Here we search 13 films with (001) faces for an electron affinity of 3.8 eV within 0.1 eV. We run PBE calculations in GPAW, one candidate after the other. Keep in mind that the structures were not relaxed with the same method: the relaxation was done with PBEsol.

Before starting, it helps to look at what is already known. The band gap of each candidate has been calculated before and is given below.

| candidate | crystal structure | film | band gap (eV) |
|---|---|---|---|
| ZrGeO4(001) | I4_1/a | 10.5 Å | 3.9 |
| AgP2(001) | P2_1/c | 14.2 Å | 0.2 |
| AgAsO2(001) | C2 | 6.3 Å | 2.2 |
| Ti2SO3(001) | – | 9 Å, S at the surface | 2.0 |
| Si(001) | diamond | 20.4 Å, H-capped | 0.9 |
| Hf2SO3(001) | – | 10 Å, S at the surface | 2.5 |
| OsSe2(001) | – | 9 Å, Se at the surface | 0.3 |
| Si5S2O8(001) | – | 9 Å, S at the surface | 2.9 |
| Hf2SeO3(001) | – | 10 Å, Se at the surface | 2.0 |
| Os3Te2Se4(001) | – | 9 Å, Te at the surface | 0.2 |
| RbSO2F(001) | P2_1/m | 6.8 Å | 4.4 |
| SiGeSn(001) | C2/m | 16.0 Å, H-capped | 0.7 |
| GeSnO4(001) | P-42_1m | 6.1 Å | 1.4 |

Earlier results for films with (001) faces show that those with a larger band gap mostly have a smaller electron affinity. We use this to guide the choice.

We begin with AgAsO2(001), which gives 2.8 eV. The result is below the target, so the next candidate should have a smaller band gap. We take Si(001), whose band gap is 0.9 eV, and get 3.9 eV. This crystal meets the target of 3.8 eV within the tolerance, so it is the one we were looking for. The search took two runs.